Among 9 crystals that contain lead, we seek a volume per atom of 34.367 Å³, within 0.800 Å³. Each trial is one MACE-MPA-0 calculation in MACE.

Each candidate's mean atomic mass is available from the start:

```
candidate           structure  mean atomic mass (u)
CaPbO3       cubic perovskite                  59.1
La2TiPbO6                 R-3                  62.9
ZnPbTeSe                  R3m                 119.8
PbSb                    I-4m2                 164.5
Si2Ge3SnPbC              Pmm2                  76.5
Hg2GePbO6                 R-3                  77.7
PbSe2                    Pbcn                 121.7
Ge3Sn5Pb4                P3m1                 136.7
Ir2Pb2O5               P4/mmm                  97.6
```

Earlier results for crystals that contain lead show mean atomic mass and volume per atom mostly rising together: a higher mean atomic mass, a larger volume per atom. The next candidate is chosen accordingly.

1. The search begins with Si2Ge3SnPbC, giving 22.188 Å³.
2. The result is below the target, so we move to a higher mean atomic mass and take PbSe2, at 121.7 u. Result: 31.398 Å³.
3. By a straight line through the last two points, the target needs a mean atomic mass near 136.3 u. Ge3Sn5Pb4, with 136.7 u, is closest among the rest and yields 34.713 Å³.

The search ends here: this crystal is the one sought, after three runs.